Goal: find the strain along [0001] under uniaxial stress at which the transverse strain of Si7GeC8 (P3m1) reaches 0.17 %, within 0.02 %. We run PET-OMAD-S calculations in UPET. The only settings we can calculate are -1.5, -0.75, +0.75 and +1.5 %.

We start at +1.5 % and get -0.14 %. So far the value is too low, and a crystal that is stretched in one direction usually shrinks across it. This points to +0.75 % as the next setting. It gives -0.07 %. From the last two runs a straight line gives roughly -1.82 %. We take -1.5 % as the nearest setting. Result: 0.16 %. The value is close enough to 0.17 %, so the search closes after three runs.